**Searching among crystals that contain chlorine for a given minimum direct gap**

The task was to find which of 12 crystals that contain chlorine had a minimum direct gap of 6.94 eV, within 0.10 eV. The minimum direct gap was calculated with HSE06@PBE in GPAW 26.7.0 for one candidate at a time. The atomic positions and cell shapes came from an earlier relaxation with PBE. Before the search began, the mean atomic mass of each candidate was known. It is given below.

| candidate | structure | mean atomic mass (u) |
|---|---|---|
| KCl | CsCl type | 37 |
| Al2PCl | Pmn2_1 | 30 |
| Cs2HfCl6 | Fm-3m | 73 |
| K2HfCl6 | Fm-3m | 52 |
| KClO4 | F-43m | 23 |
| Cs2HfI3Cl3 | R3m | 103 |
| KAs4ClO6 | P6/mmm | 39 |
| MgCl2 | rutile | 32 |
| Sr2CaCl6 | I4/mmm | 48 |
| KNaCl2 | R-3m | 33 |
| Tl3ICl2 | P-6m2 | 135 |
| CsTlClF2 | Imm2 | 82 |

Earlier results showed a trend for crystals that contain chlorine: those with a higher mean atomic mass mostly had a smaller minimum direct gap. This guided which candidate was tried.

1. For the first candidate, MgCl2, the minimum direct gap was 5.96 eV.
2. Because the result was too low, the search turned to a lower mean atomic mass. KClO4, with a mean atomic mass of 23 u, gave 7.01 eV.

This was the crystal that was being looked for, so the search ended.